Our target is a surface energy of 2.22 J/m², within 0.05 J/m², among 9 films with (11-20) faces that contain cobalt. Candidates are calculated one at a time with SevenNet-0 in SevenNet. Each candidate's mean nearest-neighbour distance is already available from earlier calculations, and we list these values here.

| candidate | crystal structure | film | mean nearest-neighbour distance (Å) |
|---|---|---|---|
| Ti2CoNi2Si4(11-20) | P3m1 | 3.8 Å | 2.3018 |
| ZnCoSO(11-20) | P3m1 | 6.9 Å | 2.0046 |
| CoRu(11-20) | R-3m | 5.2 Å | 2.4003 |
| ZnCo3Si5(11-20) | P3m1 | 5.7 Å | 2.2855 |
| FeCoNi(11-20) | P3m1 | 6.1 Å | 2.3956 |
| CoCuSi4(11-20) | R-3m | 7.7 Å | 2.2856 |
| CoNiSi4(11-20) | R-3m | 3.8 Å | 2.2849 |
| CoNiSi3Ge(11-20) | R3m | 3.8 Å | 2.3027 |
| CoNiCu(11-20) | P3m1 | 5.0 Å | 2.3913 |

Earlier work on films with (11-20) faces that contain cobalt shows that their mean nearest-neighbour distance and surface energy mostly rise together: a larger mean nearest-neighbour distance tends to mean a higher surface energy. This informs our choice.

First in line is CoRu(11-20). Its surface energy is 2.74 J/m². Since the value is too high, the next candidate should have a smaller mean nearest-neighbour distance. We chose CoNiSi3Ge(11-20), with 2.3027 Å, and found 1.00 J/m². Following a straight line through the previous two results, the target lies at a mean nearest-neighbour distance of about 2.3711 Å. We therefore take CoNiCu(11-20), whose mean nearest-neighbour distance of 2.3913 Å is closest among the rest, and obtain 1.95 J/m². A straight line through the last two results puts the target at a mean nearest-neighbour distance of about 2.4165 Å. Of the candidates left, FeCoNi(11-20) comes nearest, with 2.3956 Å, and it gives 1.97 J/m². Our results, together with the rule that guided the search, narrow the mean nearest-neighbour distance of the wanted crystal to a window from 2.3956 Å to 2.4003 Å. No untried candidate lies in that window, so the search ends here after four runs. The closest result was 1.97 J/m² for FeCoNi(11-20).